We look among 11 crystals of three elements for one with a minimum direct gap of 0.836 eV, within 0.100 eV. Each candidate is calculated separately with HSE06+D3(BJ) in VASP. We did not relax the structures again, since they had already been relaxed with r2SCAN.

Below is the mean atomic mass of each candidate, known before the search starts.

```
candidate          mean atomic mass (u)
Na3PO4 (Pnma)                     20.49
Ga3Sb2As (Imm2)                   87.94
In4As3P (P-43m)                   89.38
GaInO3 (P6_3/mmc)                 46.51
InBP2 (P-4m2)                     46.89
Ga2InN3 (P6_3mc)                  49.38
ZnCd5Se6 (C2/m)                   91.77
CdSnO3 (R32)                      55.82
Ga4Sb3As (Cm)                     89.89
NaBiS2 (I4_1/amd)                 74.02
Ga3PN2 (R3)                       44.69
```

Previous results for crystals of three elements indicate that the minimum direct gap is mostly smaller when the mean atomic mass is higher. That helps us choose among the candidates.

For In4As3P, the first crystal we calculate, the minimum direct gap is 0.661 eV. With the value too low, the next choice is Ga3Sb2As, which has a lower mean atomic mass of 87.94 u and gives 0.737 eV. This is the crystal that meets the target of 0.836 eV, so the search is complete.